**The phonon-limited electron mobility at 300 K of AlN (wurtzite) and the pressure needed to reach a given value**

For AlN (wurtzite), we look for the pressure that brings the phonon-limited electron mobility at 300 K to 700.99 cm²/(V s), allowing a deviation of 8.00 cm²/(V s), and we do so by running PBEsol calculations in Quantum ESPRESSO. For the mobility, the bands were fitted to HSE06 in VASP, and the electron–phonon couplings come from a GGA in Quantum ESPRESSO. Here the choice is limited: a run can be performed at 0, 2, 4 and 8 GPa, and at no other setting.

The search opens with a run at 0 GPa, which gives 792.58 cm²/(V s). A value that is too high at an end of the range tells us which way to go, since settings exist on one side only. The next step is 2 GPa, and this run gives 739.25 cm²/(V s). By a linear estimate from the last two runs, the target should lie at about 3.4 GPa. The run at 4 GPa, the nearest setting available, gives 705.82 cm²/(V s). Since this is within the tolerance of the target, the search ends at this point.